Using RPBE in VASP 6.6.1, we calculate the band gap of 11 crystals that contain scandium in sequence until one reaches 0.93 eV within 0.08 eV.

The candidates and their volume per atom, as obtained in earlier calculations, are:

```
candidate	volume per atom (Å³)
ScBi (rock salt)	28.388
YScAl2N4 (R3m)	10.987
ScSb (rock salt)	26.322
ScAl2GaO6 (I-42m)	9.883
Sc5AlN6 (P2/m)	11.302
ScInN2 (Pmmn)	12.583
Sc2CN (R-3m)	12.490
LuScAl2O6 (I-42m)	10.041
ScAlN2 (Pmmn)	10.262
Sc5InN6 (P2/m)	12.058
Sc3HfN4 (Pm-3m)	11.729
```

Guided by earlier results for crystals that contain scandium, in which the band gap is mostly smaller where the volume per atom is larger, the search proceeds accordingly.

For Sc5AlN6, the first candidate, the band gap comes out as 0.25 eV.

The result falls short of the target. We turn to ScAl2GaO6, whose volume per atom is smaller at 9.883 Å³, and obtain 2.10 eV.

Drawing a straight line through the last two results suggests a volume per atom near 10.780 Å³. The nearest remaining candidate is YScAl2N4 (10.987 Å³), giving 0.44 eV.

Since the value lies below the target, we choose LuScAl2O6, a crystal with a smaller volume per atom (10.041 Å³). It returns 3.13 eV.

Too high: the next candidate needs a larger volume per atom. ScAlN2, at 10.262 Å³, yields 0.95 eV.

With the target of 0.93 eV met, this crystal is the one sought, found after five runs.